# Reaching a target band gap in Ge3N4 (P6_3/m) by adjusting the pressure

We want to find the pressure at which Ge3N4 (P6_3/m) has a band gap of 1.73 eV, give or take 0.01 eV. To find it, we run PBE calculations in the unnamed code. The available settings are limited to -2, -1, 0, 0.3, 0.7, 1.5, 3, 5, 7.5 and 10 GPa.

The first calculation is done at 0 GPa. It comes out at 1.82 eV. That is too high, and a single run doesn't tell us which way to go, so a second run is made at 3 GPa. It gives 2.01 eV.

The last two runs, joined by a straight line, put the target at roughly -1.42 GPa. At -1 GPa, the closest setting to that, the result is 1.76 eV. We are heading in the right direction, just not far enough yet. At -2 GPa the result is 1.69 eV. Between the neighbouring settings -2 GPa and -1 GPa, the results bracket the target of 1.73 eV, but neither lies within the tolerance. So no available setting works here. The nearest is -1 GPa, giving 1.76 eV, and a straight line between the two results suggests the target would be met at about -1.43 GPa.